# Tuning the mean nearest-neighbour distance of AlRu (CsCl type) by shear strain between [001] and [110]

To find out which shear strain between [001] and [110] brought the mean nearest-neighbour distance of AlRu (CsCl type) to 2.566 Å (within 0.003 Å), I did a series of calculations in the unnamed plane-wave code with r2SCAN. Only the settings 0, +1.5, +3 and +4.5 % were available for runs, so I could not check anything in between.

The first run, at 0 %, gave 2.583 Å. The result from the first run, made at an end setting, was too high. Because no setting existed past that end, the search could only continue in one direction, and +3 % gave 2.546 Å. A linear estimate from the previous two points gave about +1.4 %. I ran the nearest available setting, +1.5 %, which gave 2.564 Å. With that run inside the tolerance, the search was complete after three runs.